The aim is to find the pressure that gives ZnSiN2 (Pna2_1) a lattice parameter c of 4.88 Å, within 0.01 Å. This is worked out with a series of calculations using LDA in VASP 6.6.1. Only 0, 5, 10, 15 and 20 GPa are available as settings for the runs.

At 0 GPa, the first calculation comes out at 4.99 Å.

With the current value too high, we can use a simple physical fact. Pressure usually shortens the lattice parameters. Following this, the search moves to 10 GPa and obtains 4.93 Å.

On a straight line through the last two points, the target sits at about 18.3 GPa. The closest setting available is 20 GPa, with a result of 4.88 Å.

This is close enough to the target of 4.88 Å, and the search stops.

All of the runs mentioned so far are collected below, in the order they were done.

| pressure (GPa) | c (Å) |
|---|---|
| 0 | 4.99 |
| 10 | 4.93 |
| 20 | 4.88 |